Calculations with PBEsol in GPAW are used to search 8 films with (100) faces for an ionisation energy of 4.723 eV, within 0.030 eV. One candidate is calculated at a time. Earlier calculations provide the band gap for each candidate. These values are given in the following table.

```
candidate         crystal structure             film  band gap (eV)
AlGaInBiSb4(100)                I-4            6.4 Å           0.66
Bi2Se3(100)                    Pnma            5.8 Å           0.94
SnPb3Te2Se2(100)               C2/m           21.6 Å           0.18
CdSO4(100)                   Pmn2_1            6.5 Å           3.04
SrHBr(100)                   P4/nmm           12.5 Å           3.61
GaAlSb2(100)                  P-4m2           10.9 Å           0.47
GaIn2Sb3(100)                  Imm2            4.5 Å           1.01
Si3GeSn2(100)                  Imm2  6.2 Å, H-capped           0.99
```

The selection relies on a trend seen in earlier results for films with (100) faces: those with a larger band gap mostly have a higher ionisation energy.

A first calculation, for SnPb3Te2Se2(100), gives 3.927 eV. With the result too low, a candidate with a larger band gap is selected, namely GaIn2Sb3(100) at 1.01 eV. It yields 4.821 eV. A linear estimate from the last two results places the target near a band gap of 0.92 eV. The closest remaining candidate is Bi2Se3(100), at 0.94 eV. Its result is 5.456 eV. The value for Bi2Se3(100) departs from the target in the direction opposite to that expected. Factors other than the band gap are therefore involved. The search is continued. Since the result exceeds the target, the next candidate should have a smaller band gap. This is GaAlSb2(100) (0.47 eV), which gives 4.705 eV. The search is therefore complete, with this crystal as the result after four runs.